At what share of F replaced by H does the density of SrF2 (fluorite) reach 3.2 g/cm³, within 0.1 g/cm³? Calculations with PBE+D3(BJ) in CP2K 2026.2 were used to find out. Calculations are available only at the following settings: 0, 37.5, 50, 87.5 and 100 %.

The search begins at 50 %, which gives 3.6 g/cm³. The value is above the target. With only one point the direction is not yet known, so we tried 0 % next and got 4.2 g/cm³.

A straight line through the last two runs reaches the target at about 83 %. The nearest available setting is 87.5 %, which gives 3.2 g/cm³. The search is finished: the result lies within the tolerance, reached in three runs.

The runs described in this entry are summarised below, in the order in which they were run.

```
share replaced (%)  density (g/cm³)
50                              3.6
0                               4.2
87.5                            3.2
```